**Screening of crystals of three elements for a given density**

Target: density of 6.555 g/cm³ (tolerance 0.200 g/cm³). Candidates: 12 crystals of three elements. Method: r2SCAN+rVV10, the unnamed code, one candidate per run.

Each candidate is listed with its known mean atomic mass.

| candidate | structure | mean atomic mass (u) |
|---|---|---|
| Hf3MoS8 | P-3m1 | 73.99 |
| In4CoPd | P4/mmm | 104.11 |
| Cu2HN | R3m | 35.53 |
| SrNiS3 | P6_3/mmc | 48.50 |
| WMoO6 | Pmc2_1 | 46.97 |
| Pb3SeO6 | Cmcm | 79.66 |
| MgSiO3 | R-3 | 20.08 |
| Ga2BrN | P-6m2 | 58.34 |
| GaNi4Ge3 | Im-3m | 65.30 |
| Cd2SnO4 | Pbam | 58.22 |
| Ge2SeS | Pmn2_1 | 64.07 |
| Pt2Sn3S10 | C2/m | 71.13 |

Among crystals of three elements, a higher mean atomic mass has mostly gone with a higher density in earlier results, and the search uses this.

For Pt2Sn3S10, the first candidate, the calculation gives 5.391 g/cm³.

This is too low, so a crystal with a higher mean atomic mass is next: Pb3SeO6, with 79.66 u. It gives 7.090 g/cm³.

Linear estimate from the last two results: mean atomic mass ≈ 76.97 u. Nearest remaining candidate: Hf3MoS8 (73.99 u), result 5.798 g/cm³.

Status: no match. Expected mean atomic mass range, from the results so far and the search rule: 73.99 u to 79.66 u. Untried candidates in that range: none. Closest result: Pb3SeO6, with 7.090 g/cm³.